Finding the wanted formation energy among crystals that contain lanthanum

The question is which of 10 crystals that contain lanthanum has a formation energy of -0.6603 eV/atom, within 0.1000 eV/atom. I calculate the formation energy with LDA in VASP 6.6.1, one candidate at a time.

From earlier calculations, the candidates have the following values of volume per atom.

| candidate | structure | volume per atom (Å³) |
|---|---|---|
| LaGe2 | P6/mmm | 22.678 |
| Ba2LaTaO6 | C2/m | 15.489 |
| Sr2LiLaTi4O12 | I4/mmm | 11.348 |
| LaIr3 | R-3m | 17.940 |
| La2TiRuO6 | P4/mmm | 11.743 |
| LaYCu2O4 | P2/m | 15.952 |
| Ba2LaTi3O9 | P-3m1 | 12.097 |
| LaLu2YO6 | Pm | 13.086 |
| LaSn3 | Cu3Au type | 25.930 |
| SrLa2HfO6 | P2_1/c | 14.649 |

The choice follows a trend from earlier results for crystals that contain lanthanum: a larger volume per atom mostly comes with a higher formation energy.

1. I start with LaYCu2O4, which gives -2.6053 eV/atom.
2. That is too low, so I take a crystal with a larger volume per atom next: LaGe2, whose volume per atom is 22.678 Å³. It gives -0.7009 eV/atom.

That does it: LaGe2 gives -0.7009 eV/atom, within range of -0.6603 eV/atom.